Using SIESTA with PBE, we searched for the biaxial strain in the (001) plane that brought the minimum direct gap of SiGeN2O (Cm) to 2.87 eV, within a tolerance of 0.03 eV. Only the settings -1.5, 0, +1.5 and +3 % were available for the calculations.

We started at 0 % and obtained 3.27 eV. The result exceeded the target. Since one run could not indicate the direction, a further run followed at -1.5 %, which gave 3.48 eV.

A straight line through the last two runs reached the target at about +2.9 %. The nearest available setting, +3 %, gave 2.89 eV. With this value within the tolerance, the search ended.

For reference, the complete set of runs is tabulated below in the order of execution.

| strain (%) | minimum direct gap (eV) |
|---|---|
| 0 | 3.27 |
| -1.5 | 3.48 |
| 3 | 2.89 |